The task is to find, among 13 crystals that contain oxygen, one with a band gap within 0.300 eV of 5.123 eV. Each candidate requires a separate HSE06 calculation in VASP. Structures: relaxed with r2SCAN prior to these calculations. The mean atomic mass of each candidate is already known and is listed below.

| candidate | mean atomic mass (u) |
|---|---|
| SrSn2PbO6 (P4/mmm) | 63 |
| Ti3Bi4O12 (I4/mmm) | 62 |
| CaMg2S3O12 (P6_3/m) | 21 |
| HfMoAs2O2 (C2/m) | 76 |
| ScAlO3 (R32) | 24 |
| La2ScAlO6 (I4/m) | 45 |
| ZrHf2TiO8 (I-4) | 52 |
| Ba3ZrTi2O9 (Pmm2) | 50 |
| InCuSi2O6 (R3) | 33 |
| KLaZr2O6 (P4/mmm) | 46 |
| YScO3 (R-3c) | 36 |
| HfTiSi2O8 (Pmmm) | 34 |
| BaCaNb2O6 (P4/mmm) | 46 |

In earlier results for crystals that contain oxygen, the band gap mostly falls as the mean atomic mass rises: a higher mean atomic mass goes with a smaller band gap. The candidates are chosen accordingly. Run 1: CaMg2S3O12, 7.887 eV. Since the value lies above the target, YScO3 is chosen for its higher mean atomic mass of 36 u. It yields 5.444 eV. Too high. Next: La2ScAlO6, with a higher mean atomic mass (45 u). Result: 4.931 eV. With 4.931 eV, La2ScAlO6 meets the target of 5.123 eV after three runs.